Finding the strain along [010] under uniaxial stress that gives Sr2HfTiO6 (Amm2) its target minimum direct gap

This part of the work searches over strain along [010] under uniaxial stress for Sr2HfTiO6 (Amm2) until its minimum direct gap matches 2.767 eV to within 0.010 eV, using PBEsol calculations in GPAW. For now, the set of settings we can run is limited to -4.5, -3, -1.5 and 0 %.

Starting from 0 %, we get 2.954 eV. A value that is too high from the very end of the range narrows things down to one side. Our next run therefore used −1.5 %, and it returned 2.859 eV. Drawing a straight line through the last two results puts the target near −3.0 %. We ran the closest available setting, −3 %, and got 2.761 eV. That result falls inside the tolerance, which completes the search.